Suppose we need a crystal with a surface energy of 0.802 J/m², within 0.070 J/m², and we have 14 films with (110) faces to choose from. The surface energy is calculated with PET-OMat-S in UPET 0.3.1, one candidate at a time.

The mean nearest-neighbour distance of each candidate is already known from earlier calculations, and the table below lists it.

```
candidate     crystal structure    film  mean nearest-neighbour distance (Å)
Si5Pb(110)                 C2/m   7.8 Å                               2.4273
IrSn4(110)                 Ccce   8.4 Å                               2.6852
CePt(110)                  Cmcm   7.2 Å                               2.9016
Nb3Al8(110)                C2/m   3.5 Å                               2.6610
Ta2CoMo(110)            Heusler   4.4 Å                               2.5274
TiZn2Pd(110)             P4/mmm   8.5 Å                               2.6402
Li3As(110)                Fm-3m   6.5 Å                               2.5297
LiNi2Sn(110)            Heusler   4.2 Å                               2.5379
MgZnTe2(110)             Pmc2_1   3.9 Å                               2.6457
CsTlICl(110)               P4mm  14.1 Å                               3.1936
AlCu(110)                P4/mmm   3.9 Å                               2.6053
GaSb(110)           zinc blende  13.0 Å                               2.6803
Ag8Au(110)               I4/mmm   6.1 Å                               2.9017
HfTiN2(110)              P4/mmm   6.6 Å                               2.1545
```

A helpful pattern comes from earlier results for films with (110) faces: when the mean nearest-neighbour distance is larger, the surface energy is mostly lower. We use this to decide where to look.

Our first choice is Ta2CoMo(110). Its surface energy turns out to be 2.251 J/m². The result is too high. Following our rule, we turn to CsTlICl(110), which has a larger mean nearest-neighbour distance of 3.1936 Å, and obtain 0.060 J/m². A linear estimate from the last two results gives a mean nearest-neighbour distance of about 2.9680 Å. The closest remaining candidate is Ag8Au(110), at 2.9017 Å. The result is 0.820 J/m². This crystal therefore meets the target of 0.802 J/m² within the tolerance, and the search stops after three runs.